The search looks for the strain along [010] under uniaxial stress that brings the volume per atom of Al2Ga2PN3 (Cm) to 13.499 Å³ within 0.010 Å³, using PBE calculations in VASP 6.6.1. Calculations can be run at 0, +1.2, +2.4 and +3.6 % and at no other settings.

The search starts at 0 % with a result of 13.418 Å³. It is known that stretching a crystal usually gives it more volume. As the value so far is too low, +2.4 % is chosen next and yields 13.576 Å³. From a straight line through the last two results, the target lies near +1.2 %. At +1.2 %, the closest available setting, the result is 13.498 Å³. The result lies within the tolerance of the target, and the search stops after three runs.